A search over the share of Cd replaced by Zn for a target band gap of Cd4Te2SeS (Amm2)

The task is to find the share of Cd replaced by Zn that brings the band gap of Cd4Te2SeS (Amm2) to 0.860 eV, within 0.020 eV. Each run is a calculation with PBEsol in VASP. Calculations are available only at the following settings: 0, 25, 50, 75 and 100 %.

The search starts at 75 %, which gives 0.705 eV.

So far the value is too low. To learn which way to go, we calculate at 100 % as well. This gives 0.850 eV.

That value falls within the tolerance, and the search stops here.